**BP (wurtzite): pressure required for a given mean nearest-neighbour distance**

Task: find the pressure that brings the mean nearest-neighbour distance of BP (wurtzite) to 1.969 Å (tolerance 0.002 Å). Method: GFN1-xTB, program: tblite. The calculations are restricted to the settings 0, 2.5, 5, 7.5 and 10 GPa.

A first calculation at 0 GPa returns 1.979 Å. The value so far is too high. Since pressure usually brings the atoms closer together, the next run uses 5 GPa. It gives 1.960 Å. A line through the last two points meets the target at about 2.6 GPa. The run at 2.5 GPa, the nearest setting, yields 1.969 Å. The deviation from the target 1.969 Å is within the tolerance. The search ends here.